For Cd2SiGeP4 (I-4), runs with PBEsol in CP2K were used to locate the share of P replaced by As that gives a lattice parameter a of 5.718 Å ± 0.010 Å. Calculations are available only at the following settings: 0, 25, 50, 75 and 100 %.

Starting at 75 %, the value obtained is 5.898 Å. This is above the target. Since one run does not show which direction to take, a second run is made at 100 %, giving 5.963 Å.

On a straight line through the last two results, the target lies at approximately 6 %. At 0 %, the closest available setting, the value is 5.716 Å. With this result the target of 5.718 Å is met within the tolerance, and the search ends.

A complete list of the runs described above follows, arranged in the order of execution.

```
share replaced (%)  a (Å)
75                  5.898
100                 5.963
0                   5.716
```